The task is to find, among 11 crystals of space group C2, one with an effective electron mass of 0.283 mₑ to within 0.010 mₑ. I run PBE in the unnamed plane-wave code for one candidate after another. The table gives the minimum direct gap of each candidate, taken from earlier calculations.

<table>
<tr><th>candidate</th><th>minimum direct gap (eV)</th></tr>
<tr><td>SrCaAg4O4</td><td>1.423</td></tr>
<tr><td>MgHfSi2O7</td><td>4.856</td></tr>
<tr><td>YSc4InN6</td><td>1.471</td></tr>
<tr><td>Ga3In2N5</td><td>0.525</td></tr>
<tr><td>CdSi2SnO7</td><td>2.816</td></tr>
<tr><td>ScGaSi2O7</td><td>4.028</td></tr>
<tr><td>Sn3Se2O4</td><td>0.889</td></tr>
<tr><td>SiGeO4</td><td>4.193</td></tr>
<tr><td>Ge3Se2O4</td><td>1.169</td></tr>
<tr><td>Si2GeCO8</td><td>4.509</td></tr>
<tr><td>InB3O6</td><td>3.497</td></tr>
</table>

Among crystals of space group C2, a larger minimum direct gap has mostly gone with a larger effective electron mass in earlier results, and this guides my choice.

The search begins with Ga3In2N5. Its effective electron mass is 0.063 mₑ. The result is below the target. Next is YSc4InN6, with a larger minimum direct gap of 1.471 eV, which gives 0.340 mₑ. Linear estimate from the last two runs: a minimum direct gap of about 1.276 eV. Of those left, Ge3Se2O4 (1.169 eV) is nearest and gives 0.320 mₑ. A straight line through the last two results puts the target at a minimum direct gap of about 0.610 eV. Of the candidates left, Sn3Se2O4 comes nearest, with 0.889 eV, and it gives 0.278 mₑ. This is the crystal I was looking for, so the search ends here.